### How the biaxial strain in the (100) plane changes the volume per atom of SiGeN2O (Cm)

The target is a volume per atom of 13.040 Å³ for SiGeN2O (Cm). A deviation of up to 0.020 Å³ is acceptable. We change the biaxial strain in the (100) plane and calculate with PBE in GPAW. Keep in mind that only a few settings are available. They are -2.4, -1.6, -0.8 and 0 %.

First we try 0 %. We obtain 13.204 Å³. The current value is too high. Here the physics helps, since stretching a crystal usually gives it more volume. The next setting is therefore −1.6 %. It gives 12.893 Å³. From the last two runs, a linear estimate gives about −0.84 %. The nearest available setting is −0.8 %. It yields 13.050 Å³. The result is close enough to the target of 13.040 Å³. We can stop the search now.

For reference, the following table collects all the runs in the order we made them.

\begin{tabular}{lr}
\hline
strain (\%) & volume per atom (Å³) \\
\hline
0 & 13.204 \\
-1.6 & 12.893 \\
-0.8 & 13.050 \\
\hline
\end{tabular}